### Reaching a target volume per atom in Ga7InTe3Se5 (P3m1) by adjusting the biaxial strain in the (0001) plane

The question is at which biaxial strain in the (0001) plane the volume per atom of Ga7InTe3Se5 (P3m1) reaches 27.750 Å³, within 0.100 Å³. Calculations with HSE06+D3 in VASP 6.6.1 are used to answer it. No settings other than -3, -1.5, 0, +1.5 and +3 % can be run.

A first run at −1.5 % gives 27.139 Å³. Because stretching a crystal usually gives it more volume, the search can respond to a value that is too low in a definite way. It continues with +1.5 %. That run gives 28.326 Å³. The last two runs define a straight line that meets the target at roughly 0.0 %. The setting 0 % lies closest to this. It gives 27.737 Å³. The result lies within the tolerance. The setting 0 % gives 27.737 Å³, which meets the target of 27.750 Å³. In all, three runs were needed.